We want the pressure at which SrCaSn2O6 (Fm-3m) has a mean nearest-neighbour distance of 2.177 Å, give or take 0.002 Å, and find it with PET-OMAD-S in UPET 0.3.1. Any answer must be taken from the settings that can actually be run, which are 0, 2.5, 5 and 7.5 GPa.

A first calculation at 0 GPa yields 2.187 Å.

So far the result is too high, and we know that pressure usually brings the atoms closer together. That points to 5 GPa as the next setting. It gives 2.165 Å.

The linear estimate based on the last two results is about 2.3 GPa, so the next run is at 2.5 GPa, the nearest available setting. It gives 2.176 Å.

This meets the target of 2.177 Å within the tolerance, so no further runs are needed.